## Searching among crystals of space group P3m1 for a given volume per atom

Our goal is a crystal with a volume per atom of 29.6 Å³, within 0.5 Å³, among 15 crystals of space group P3m1. With r2SCAN+rVV10 in VASP, we calculate one candidate at a time until we find one.

For each candidate we already know the mean atomic mass, as listed below.

| candidate | mean atomic mass (u) |
|---|---|
| Mo4Te7Se | 113.0 |
| InBPN | 42.7 |
| AlAgSb2Te5 | 112.9 |
| SnPb | 163.0 |
| ScGe2SbS5 | 52.5 |
| Hf5Se7S3 | 102.8 |
| IrTeO | 111.9 |
| PtTeO | 112.9 |
| TaMoTe2Se2 | 115.0 |
| LiInTe2 | 94.2 |
| HfNbTe3S | 114.4 |
| InGe2SbS5 | 60.2 |
| W4Se7S | 110.0 |
| MoSnTe4 | 120.8 |
| SiGe2 | 57.8 |

Since earlier results for crystals of space group P3m1 show that those with a higher mean atomic mass mostly have a larger volume per atom, we let the mean atomic mass guide our choice. We start with InBPN, whose volume per atom comes out as 14.8 Å³. Because the value is below the target, we look for a higher mean atomic mass and take MoSnTe4 (120.8 u). Its result is 29.3 Å³. This is the crystal we wanted, found after two runs.